Volume per atom of In2SeS (P-6m2) as a function of biaxial strain in the (0001) plane

Which biaxial strain in the (0001) plane gives In2SeS (P-6m2) a volume per atom of 28.7 Å³, within 0.1 Å³? Runs with r2SCAN+rVV10 in VASP 6.6.1 settle it. The search is limited to -2, -1, 0 and +2 %, as runs at other settings are not possible.

At -2 % the result is 27.3 Å³. The current value is too low. It is known that stretching a crystal usually gives it more volume. This points to -1 %, and the run there gives 27.7 Å³. A straight line through the last two runs reaches the target at about +1.5 %. The nearest available setting is +2 %, which gives 28.7 Å³. Close enough to the target. Search finished after three runs.